# Finding a crystal with a given surface energy among films that contain strontium

Target surface energy 0.556 J/m², tolerance 0.020 J/m², among 9 films that contain strontium. Calculations one candidate at a time, PET-MAD-S 1.6 in UPET.

Earlier calculations give the following mean nearest-neighbour distance for the candidates.

```
candidate         crystal structure    film  mean nearest-neighbour distance (Å)
KSr2AsI2(11-20)               P-6m2   9.0 Å                                3.183
SrMg2(10-10)               P6_3/mmc   5.6 Å                                3.232
SrGeF6(110)                   Fm-3m   5.9 Å                                1.862
BaSrMg2(010)                     Cm   6.1 Å                                3.235
Ba2SrS3(001)                   Immm  13.2 Å                                3.044
SrCaCu2P2(11-20)              P-3m1   4.0 Å                                2.425
SrAlGe(11-20)                 P-6m2   8.7 Å                                2.777
SrHfBiSb(11-20)                 R3m   6.4 Å                                2.954
SrAl2GaSi(11-20)              P-3m1   6.3 Å                                2.635
```

The choice of candidate relies on earlier results for films that contain strontium, in which a larger mean nearest-neighbour distance mostly came with a lower surface energy.

First run on SrHfBiSb(11-20): 0.874 J/m².

A larger mean nearest-neighbour distance should lower the result. Candidate SrMg2(10-10) (3.232 Å) gives 0.567 J/m².

That matches the target within tolerance. The search ends with this crystal.